This section searches 12 crystals of space group P4/mmm for a Debye temperature of 422.0 K within 20.0 K. Each candidate is calculated in turn with PBE in Quantum ESPRESSO. The following table shows the mean nearest-neighbour distance of each candidate, taken from earlier calculations.

```
candidate	mean nearest-neighbour distance (Å)
BaSrSeO	2.9585
YSc2AlN4	2.1024
LiInS	2.5585
Li4PbSe2I2	2.6999
NaLaAsI	3.0859
Sr2TeSe	3.2619
Ba2NbAlO6	2.1511
NaLaBiI	3.2913
NaLaPI	3.0242
Al2RhIr	2.6013
Zr2CN	2.3230
NaLaSbI	3.2425
```

Among crystals of space group P4/mmm, a larger mean nearest-neighbour distance mostly goes with a lower Debye temperature, according to earlier results. The search uses this to pick the next candidate.

1. We begin with BaSrSeO, which gives 275.1 K.
2. Since the result is too low, the next candidate has a smaller mean nearest-neighbour distance. We choose Li4PbSe2I2 (2.6999 Å) and obtain 178.4 K.
3. For Li4PbSe2I2, the result departs from the target despite the rule of thumb. The mean nearest-neighbour distance alone does not determine the outcome. We continue with Ba2NbAlO6, whose mean nearest-neighbour distance is smaller at 2.1511 Å, because the last result is too low. This yields 562.3 K.
4. A straight line through the last two results puts the target at a mean nearest-neighbour distance of about 2.3517 Å. Of the remaining candidates, Zr2CN comes closest, with 2.3230 Å, and gives 710.2 K.
5. The result for Zr2CN moves away from the target, against the rule of thumb, so the mean nearest-neighbour distance does not decide the matter on its own. We continue with Al2RhIr, whose mean nearest-neighbour distance is larger at 2.6013 Å, because the last result is too high. This yields 417.8 K.

The value lies within the tolerance, so this is the crystal in question and no further candidates need checking.